In this exercise I search 12 crystals that contain niobium for a formation energy of -0.64 eV/atom, within 0.10 eV/atom, calculating one candidate at a time with r2SCAN in VASP.

Here is the mean nearest-neighbour distance of each candidate, as known from previous calculations.

| candidate | structure | mean nearest-neighbour distance (Å) |
|---|---|---|
| Nb2Cd3Bi4 | P-43m | 2.81 |
| Nb2PtIrW2Mo2 | P1 | 2.57 |
| Li2NbVO6 | Fm-3m | 2.03 |
| Ta2Nb4C3 | C2/m | 2.19 |
| Ca2TiNbO6 | P4/mmm | 2.10 |
| NbVN2 | P-6m2 | 2.12 |
| NbWO4 | Pmn2_1 | 1.99 |
| Ta2NbAl6 | C222 | 2.71 |
| LaYNb2O8 | P2 | 1.98 |
| NbCo6Mo | P4/mmm | 2.51 |
| Ta3Nb2VN3 | Cm | 2.10 |
| Sr2NbRuO6 | I4/m | 2.12 |

Earlier results for crystals that contain niobium show that those with a larger mean nearest-neighbour distance mostly have a higher formation energy. I use this to choose the next candidate.

1. The first candidate is Nb2PtIrW2Mo2, and its formation energy comes out as -0.20 eV/atom.
2. This is too high, so I take a crystal with a smaller mean nearest-neighbour distance next: NbCo6Mo, whose mean nearest-neighbour distance is 2.51 Å. It gives 0.08 eV/atom.
3. The rule of thumb fails for NbCo6Mo, whose result moved away from the target. Clearly mean nearest-neighbour distance does not decide everything. I continue. I need a lower value, so I go to a crystal with a smaller mean nearest-neighbour distance. For Ta2Nb4C3, with 2.19 Å, I get -0.66 eV/atom.

That fits -0.64 eV/atom within the tolerance, and the search ends after three runs.